Which of 14 arsenic-doped crystals has a substitution energy of 0.547 eV, within 0.100 eV? The substitution energy is calculated for one candidate at a time with PET-MAD-S 1.6 in UPET 0.3.1. For each candidate, the change in volume per atom is already known from earlier calculations. The values follow.

| candidate | crystal structure | defect | change in volume (%) |
|---|---|---|---|
| Si5GeSn2 | R3m | As-doped, cell of 48 atoms | 0.42 |
| Pd2Si | P-62m | As-doped, cell of 27 atoms | 1.10 |
| Ge3Sn | R3m | As-doped, cell of 28 atoms | 0.47 |
| SrPdP | P6_3/mmc | As-doped, cell of 24 atoms | 1.02 |
| InAlN2 | Cm | As-doped, cell of 32 atoms | 4.54 |
| Ge | P6_3/mmc | As-doped, cell of 32 atoms | 0.64 |
| Nb3Sn | Pm-3n | As-doped, cell of 32 atoms | -1.27 |
| MoN | P6_3/mmc | As-doped, cell of 32 atoms | 2.21 |
| InN | zinc blende | As-doped, cell of 32 atoms | 3.89 |
| C | diamond | As-doped, cell of 54 atoms | 3.76 |
| Si7Ge4Sn | Cm | As-doped, cell of 24 atoms | -0.01 |
| Zr2SN2 | C2/m | As-doped, +2.4% biaxial strain in the (11-20) plane, cell of 35 atoms | 0.36 |
| CaSiGe | R3m | As-doped, cell of 36 atoms | 0.03 |
| PtSi | Pnma | As-doped, cell of 32 atoms | 0.86 |

In arsenic-doped crystals, change in volume per atom and substitution energy mostly rise together, according to earlier results. So a larger change in volume per atom points to a higher substitution energy. This guides the choice.

The first candidate is As-doped InAlN2. Its substitution energy comes out at 3.088 eV. This is above the target. A candidate with a smaller change in volume per atom is needed, and As-doped MoN (2.21 %) is chosen. It gives 3.085 eV. That is too high. The next candidate has a smaller change in volume per atom. It is As-doped CaSiGe, at 0.03 %, and it gives -0.551 eV. A straight line through the last two results puts the target at a change in volume per atom of about 0.69 %. Of the candidates left, As-doped Ge is closest, at 0.64 %. It gives 0.414 eV. By a straight line through the last two results, the target lies near a change in volume per atom of 0.72 %. As-doped PtSi comes closest among the rest (0.86 %) and gives 1.054 eV. Nothing was found in five runs. By the search rule and the results so far, the change in volume per atom of the wanted crystal lies between 0.64 % and 0.86 %. No candidate left to try falls there. The closest was As-doped Ge's, 0.414 eV.